Finding the biaxial strain in the (0001) plane that gives SiC (R3m) a chosen density

The aim is a density of 3.21 g/cm³ for SiC (R3m), within 0.01 g/cm³, and the setting to vary is the biaxial strain in the (0001) plane. Each run is a Tersoff calculation in LAMMPS 22 Jul 2025. Runs are possible at 0, +1.5, +3 and +4.5 %, and at no other settings.

The first run, at 0 %, gives 3.30 g/cm³.

So far the result is too high, and I know that stretching a crystal usually lowers its density. That points me to +3 %. It gives 3.13 g/cm³.

The linear estimate from the last two runs is about +1.6 %. The nearest setting I can use is +1.5 %, and there I obtain 3.21 g/cm³.

This is near enough to 3.21 g/cm³, and the search is finished.